This section describes a search among 11 crystals that contain carbon for an elastic constant C33 of 474.0 GPa, with a tolerance of 20.0 GPa. Calculations are performed with MACE-MPA-0 in MACE 0.3.16, one candidate at a time. The following table lists the formation energy of every candidate, as known from earlier calculations.

\begin{tabular}{lrr}
\hline
candidate & structure & formation energy (eV/atom) \\
\hline
HfNbCN & P4/mmm & -1.20 \\
Ge5C7 & P3m1 & 0.78 \\
HfNb2CN2 & P-3m1 & -1.14 \\
Ta5SiC6 & P31m & -0.24 \\
NbCrCN & P4/mmm & -0.45 \\
CrC & WC type & 0.05 \\
NbRuCN & P3m1 & -0.13 \\
ZrHfCN & P4/mmm & -1.44 \\
Ge7Sn2C3 & P3m1 & 0.50 \\
Ta2Mo2CN3 & P3m1 & -0.55 \\
Nb2VCN2 & I4/mmm & -0.85 \\
\hline
\end{tabular}

The choice of candidates is guided by earlier results for crystals that contain carbon, in which a higher formation energy mostly goes with a lower elastic constant C33.

The calculation of Ge5C7 is carried out first and gives 124.1 GPa.

The last result falls short of the target. A candidate with a lower formation energy is therefore calculated: Ta2Mo2CN3 (−0.55 eV/atom), which yields 657.8 GPa.

A linear estimate from the last two results places the target near a formation energy of −0.09 eV/atom. The closest remaining candidate is NbRuCN, at −0.13 eV/atom, which yields 257.9 GPa.

From the last two results, a linear estimate points to a formation energy of roughly −0.36 eV/atom. Among those left, NbCrCN is closest with −0.45 eV/atom. It returns 460.4 GPa.

This is within the tolerance around the target of 474.0 GPa, so this crystal is the one sought. The search is ended after four runs.